Selecting among crystals that contain barium by shear modulus

This section follows a search through 10 crystals that contain barium for a shear modulus of 21.46 GPa, with a tolerance of 2.00 GPa, where each candidate was calculated in turn with MACE-MPA-0 in MACE.

For each candidate, the mean nearest-neighbour distance is already known from previous calculations and is shown below.

| candidate | mean nearest-neighbour distance (Å) |
|---|---|
| BaPbSO2 (P4/mmm) | 2.49 |
| BaSr2CaSb2O (I4mm) | 2.83 |
| BaTiSnPbO6 (Imm2) | 2.07 |
| Ba3HfTi2O9 (Cm) | 2.12 |
| BaSn2PbO6 (Amm2) | 2.19 |
| BaSr3Hg2Bi4 (Cm) | 3.18 |
| BaBiAsO6 (P312) | 2.01 |
| BaSr2Ge3O9 (P4/mmm) | 2.10 |
| Ba4PbO5 (I4/m) | 2.73 |
| Ba2HfTaO6 (P4/mmm) | 2.25 |

Among crystals that contain barium, a larger mean nearest-neighbour distance has mostly gone along with a lower shear modulus in earlier results, which served as a guide in this search.

The first calculation, for Ba2HfTaO6, gives a shear modulus of 79.93 GPa. The value is too high, which points to a crystal with a larger mean nearest-neighbour distance, and BaSr2CaSb2O, whose mean nearest-neighbour distance is 2.83 Å, yields 21.92 GPa. The value is close enough to 21.46 GPa to identify this crystal as the one sought, after two runs.